Which of 9 crystals with the wurtzite structure has a minimum direct gap of 4.8 eV, within 0.2 eV? We calculate the minimum direct gap one candidate at a time with SCAN in VASP 6.6.1. All crystal structures used here come from an earlier relaxation with PBE. Below, every candidate appears with its known mean atomic mass.

| candidate | mean atomic mass (u) |
|---|---|
| ZnO | 40.69 |
| InP | 72.90 |
| SiC | 20.05 |
| SiSn | 73.40 |
| CdS | 72.23 |
| AlN | 20.49 |
| SiGe | 50.36 |
| BN | 12.41 |
| GaN | 41.87 |

Guiding the search is a trend seen earlier in crystals with the wurtzite structure, whose members with a higher mean atomic mass mostly show a smaller minimum direct gap.

For SiGe, the first candidate, the result is 0.7 eV.

The value lies below the target. Next is BN, whose mean atomic mass of 12.41 u is lower, and it gives 8.9 eV.

Too high. Moving to a higher mean atomic mass, we try ZnO (40.69 u) and get 1.1 eV.

A straight line through the last two results puts the target at a mean atomic mass of about 27.28 u. Of the candidates left, AlN comes nearest with 20.49 u, and it gives 4.7 eV.

Here the search ends, since this is the crystal that was looked for.